Using PET-OMat-S in UPET, the shear modulus of 11 crystals of three elements is calculated one at a time until one comes to 59.1 GPa, within 3.0 GPa. The table below lists the mean nearest-neighbour distance for each candidate, taken from earlier calculations.

| candidate | structure | mean nearest-neighbour distance (Å) |
|---|---|---|
| NiCu6Pt | Fm-3m | 2.586 |
| Mn2TeS | P3m1 | 2.504 |
| NbMnC | I-4m2 | 2.030 |
| Li2CdPb | Heusler | 2.971 |
| ZnInPt | Imma | 2.740 |
| VGeO4 | Cmmm | 1.923 |
| InAgSe2 | P3m1 | 2.620 |
| Co2Cu4Ag | C2/m | 2.470 |
| CaYMg4 | P-6m2 | 3.192 |
| ZrMoN2 | R-3m | 2.221 |
| NiCu2Pt | C2/m | 2.554 |

Among crystals of three elements, a larger mean nearest-neighbour distance has mostly gone with a lower shear modulus in earlier results. That helped decide which candidate to try.

The first candidate was NiCu2Pt, with a shear modulus of 68.0 GPa. Since the result is above the target, I moved to a larger mean nearest-neighbour distance and took NiCu6Pt (2.586 Å), which gave 57.6 GPa. That matches the target of 59.1 GPa within the tolerance, so this is the crystal I was looking for. It took two runs to find it.